# Search over share of Ge replaced by P for a specified density of states near the Fermi level of Si3Ge5Pb2 (I-4m2)

The task is to find the share of Ge replaced by P at which the density of states near the Fermi level of Si3Ge5Pb2 (I-4m2) reaches 0.149 states/eV per atom, to within 0.010 states/eV per atom. Calculations with r2SCAN in the unnamed plane-wave code are used to answer it. Calculations can only be run at the following settings: 0, 4, 10 and 20 %.

A first calculation at 10 % yields 0.180 states/eV per atom. That is too high. To establish the direction, a second run at 20 % was made, giving 0.235 states/eV per atom.

A straight line through the last two runs suggests 4.4 %. The nearest setting that can be used is 4 %, giving 0.112 states/eV per atom. No setting meets the tolerance. The target of 0.149 states/eV per atom lies between the results for 4 % and 10 %, which are neighbouring settings, but neither is close enough. The nearer is 10 %, at 0.180 states/eV per atom. A straight line between the two results reaches the target at about 7.3 %.